## Crystals that contain potassium: selection by minimum direct gap

Sought: a crystal, out of 10 crystals that contain potassium, whose minimum direct gap is within 0.300 eV of 11.030 eV. Method: GLLB-SC. Program: GPAW. One candidate per run. All structures had been relaxed with r2SCAN before these calculations.

Known mean atomic mass of the candidates:

```
candidate         structure  mean atomic mass (u)
K6ZnSe4              P6_3mc                    56
K3ScCl6               Fm-3m                    37
K2ZrO3                 Pnma                    36
K2AgSbF6              Fm-3m                    42
KTaO3                  Pnma                    54
K2SnCl6               Fm-3m                    46
KCaI3                P4/mbm                    92
KCdF3      cubic perovskite                    42
KScHf2O6               Amm2                    54
Rb2KAlF6              Fm-3m                    35
```

In earlier results for crystals that contain potassium, mean atomic mass and minimum direct gap mostly move in opposite directions, with a higher mean atomic mass corresponding to a smaller minimum direct gap. Candidates are chosen accordingly.

The search begins with Rb2KAlF6, for which the calculated minimum direct gap is 12.619 eV.

The value is above the target. The next candidate, K2SnCl6, has a higher mean atomic mass (46 u) and gives 4.686 eV.

By a linear estimate, the target corresponds to a mean atomic mass of roughly 37 u. Of those left, K3ScCl6, at 37 u, is the closest and yields 7.128 eV.

Since the result falls short of the target, the search turns to K2ZrO3, whose mean atomic mass is lower, at 36 u. Its result is 7.582 eV.

Search ended without a match. From the results obtained and the search rule, the wanted crystal should have a mean atomic mass between 35 u and 36 u. No untried candidate falls in this interval. Closest result: Rb2KAlF6, with 12.619 eV.